Which of 11 crystals of two elements has a density of 17.96 g/cm³, within 0.50 g/cm³? The density is calculated for one candidate at a time, with r2SCAN in GPAW. The table below gives the known mean atomic mass of every candidate.

| candidate | structure | mean atomic mass (u) |
|---|---|---|
| SiGe7 | Cm | 67.1 |
| MgSe2 | P6_3/mmc | 60.7 |
| Ir2Si | P6_3/mmc | 137.5 |
| NbO2 | rutile | 41.6 |
| AgSn | P3m1 | 113.3 |
| NbO2 | I4_1/amd | 41.6 |
| Cu2Ge | Pnma | 66.6 |
| Hf2P | P-62m | 129.3 |
| TaW | Cmme | 182.4 |
| Mg2Cu | P6_222 | 37.4 |
| Ge5Sn | P3m1 | 80.3 |

In crystals of two elements, the mean atomic mass and the density mostly rise together, as earlier results show. Those with a higher mean atomic mass thus tend to have a higher density. This guided the search.

First, AgSn is tried. It gives a density of 8.46 g/cm³.

The result is too low. The next crystal, TaW, has a higher mean atomic mass of 182.4 u. It yields 17.89 g/cm³.

This crystal is therefore the one sought.